The question here is at which strain along [001] under uniaxial stress the transverse strain of Pd2TeSe3 (P2_1) reaches −0.33 %, within 0.04 %. Calculations with PBEsol in VASP are used to answer it. Within this work, runs are possible at -1, -0.5, +0.5 and +1 % and at no other settings.

At −1 %, the first run yields 0.37 %. It is known that a crystal that is stretched in one direction usually shrinks across it. With the present value too high, the next run therefore uses +0.5 %, which yields −0.18 %. Drawing a straight line through the last two results puts the target at about +0.91 %, so the next run is at +1 %, the nearest setting available. It gives −0.36 %. Since this result is close enough to the target of −0.33 %, the search ends.

Gathered here, in order of execution, are all the runs discussed in the preceding paragraphs.

\begin{tabular}{lr}
\hline
strain (\%) & transverse strain (\%) \\
\hline
-1 & 0.37 \\
0.5 & -0.18 \\
1 & -0.36 \\
\hline
\end{tabular}